We search 10 crystals that contain indium for a bulk modulus of 56.34 GPa, within 0.50 GPa, calculating one candidate after another with GFN1-xTB as implemented in tblite. For reference, the following table lists the mean nearest-neighbour distance of each candidate, taken from earlier calculations.

| candidate | structure | mean nearest-neighbour distance (Å) |
|---|---|---|
| Al2Ga2InAsP4 | Cm | 2.40 |
| Al3In3AsP5 | P3m1 | 2.46 |
| Ga2In3As2P3 | Imm2 | 2.48 |
| In6As5P | Cm | 2.61 |
| In5As2P3 | I-4m2 | 2.59 |
| In4As3P | Cmm2 | 2.60 |
| AlInP2 | I-42d | 2.43 |
| Ga2InAsP2 | I-4m2 | 2.45 |
| In2AsP | I-42d | 2.59 |
| GaIn6P7 | R3m | 2.54 |

Among crystals that contain indium, earlier results indicate that the mean nearest-neighbour distance and the bulk modulus tend to move in opposite directions. This is used to guide the choice.

Starting with Ga2In3As2P3, the calculation gives 65.22 GPa.

Since the result is above the target, the next candidate should have a larger mean nearest-neighbour distance. We pick In4As3P (2.60 Å), which gives 56.09 GPa.

That settles it: this is the crystal the search set out to find.